Aim: the pressure that brings the mean nearest-neighbour distance of Sr2ZrPbO6 (P4/mmm) to 2.257 Å, within 0.001 Å. Method: MACE-MPA-0+D3(BJ) in MACE. My calculations are restricted to the settings 0, 1.5, 3 and 4.5 GPa, so I cannot evaluate any value in between.

My first calculation is at 4.5 GPa, with a result of 2.242 Å.
So far the value is too low. It is known that pressure usually brings the atoms closer together. I therefore choose 3 GPa as the next setting and obtain 2.249 Å.
From a straight line through the last two results, I expect the target near 1.3 GPa. At 1.5 GPa, the nearest setting I can use, the result is 2.257 Å.
This is within the tolerance, so I stop here.